Search over 9 films with (100) faces for an ionisation energy of 6.200 eV, within 0.100 eV. Method: LDA. Program: SIESTA. One candidate per run. Structures were relaxed with r2SCAN before these calculations.

From earlier calculations, the candidates have the following values of band gap.

| candidate | crystal structure | film | band gap (eV) |
|---|---|---|---|
| ZrO2(100) | C2/m | 6.3 Å | 4.2 |
| SiO2(100) | rutile | 8.4 Å | 4.7 |
| KNa2AsO4(100) | I-42m | 8.6 Å | 3.1 |
| Al2GaInN4(100) | I-4 | 4.5 Å | 0.9 |
| NaSbO3(100) | Pnma | 11.0 Å | 0.8 |
| CuAsS(100) | Pnma | 11.3 Å | 0.2 |
| ZnSiN2(100) | Pna2_1 | 10.5 Å | 2.1 |
| Ga2O3(100) | C2/m | 17.9 Å | 2.1 |
| CaLi2SiO4(100) | I-42m | 7.6 Å | 3.5 |

For films with (100) faces, band gap and ionisation energy mostly rise together: a larger band gap, a higher ionisation energy. This guides which candidate comes next. CaLi2SiO4(100) is calculated first. It gives 7.113 eV. Above the target. A smaller band gap is needed, so ZnSiN2(100) comes next, with 2.1 eV. Its result is 5.598 eV. A linear estimate from the last two results gives a band gap of about 2.7 eV. The nearest candidate left is KNa2AsO4(100) (3.1 eV). Result: 6.235 eV. This is the one that was looked for, with the target of 6.200 eV met.